What biaxial strain in the (001) plane brings the maximum atomic spin moment of SrCoO3 (cubic perovskite) to 2.01 μB, within 0.01 μB? This was settled by calculations with HSE06, using the unnamed plane-wave code. Before these calculations, the structures were relaxed with PBE. Calculations are restricted to the settings -2.4, -1.6, -0.8 and 0 %, and no others can be run.

At 0 %, the first run gave 3.03 μB. Since the first run already used an extreme setting and its value came out too high, the search could only continue in one direction. The next run was made at -0.8 %, which gave 2.05 μB. This moved toward the target but not far enough, and the next run was made further on, at -1.6 %. It gave 2.03 μB. From a straight line through the last two runs, the target is expected at about -2.40 %. The closest available setting is -2.4 %, and it gave 2.01 μB. This lies within the tolerance, and the search was stopped after four runs.